Screening films that contain nitrogen by ionisation energy

We search among 12 films that contain nitrogen for one with an ionisation energy of 5.684 eV within 0.070 eV, computing one candidate after the other with r2SCAN in VASP.

Earlier calculations give the band gap of each candidate, as the following table lists.

<table>
<tr><th>candidate</th><th>crystal structure</th><th>film</th><th>band gap (eV)</th></tr>
<tr><td>Sc2AlIn3N6(010)</td><td>C2/m</td><td>14.4 Å</td><td>0.63</td></tr>
<tr><td>In3P2N(11-20)</td><td>P3m1</td><td>7.9 Å</td><td>0.95</td></tr>
<tr><td>ZnSiN2(11-20)</td><td>P3m1</td><td>4.6 Å</td><td>1.44</td></tr>
<tr><td>ZnGeN2(11-20)</td><td>R3m</td><td>9.6 Å</td><td>0.51</td></tr>
<tr><td>YSc4N5(100)</td><td>C2/m</td><td>18.8 Å</td><td>0.54</td></tr>
<tr><td>ScInN2(11-20)</td><td>R-3m</td><td>11.5 Å</td><td>0.64</td></tr>
<tr><td>MgCd2C3N6(010)</td><td>C2/m</td><td>15.5 Å</td><td>2.62</td></tr>
<tr><td>In5P3N2(11-20)</td><td>R3m</td><td>7.8 Å</td><td>0.89</td></tr>
<tr><td>Ge3N4(0001)</td><td>P6_3/m</td><td>7.7 Å</td><td>1.15</td></tr>
<tr><td>GaAlN2(100)</td><td>P-4m2</td><td>7.9 Å</td><td>2.24</td></tr>
<tr><td>CdSiSbN(11-20)</td><td>P3m1</td><td>5.9 Å</td><td>0.98</td></tr>
<tr><td>Au4IN(100)</td><td>I-4m2</td><td>3.6 Å</td><td>0.17</td></tr>
</table>

Among films that contain nitrogen, a larger band gap mostly goes with a higher ionisation energy, according to earlier results. This guides our choice of candidates.

A first calculation for YSc4N5(100) yields 3.886 eV. The value lies below the target, so the next candidate has a larger band gap: GaAlN2(100) at 2.24 eV, giving 5.696 eV. With this the target 5.684 eV is reached, and this crystal is our answer. The search uses two runs.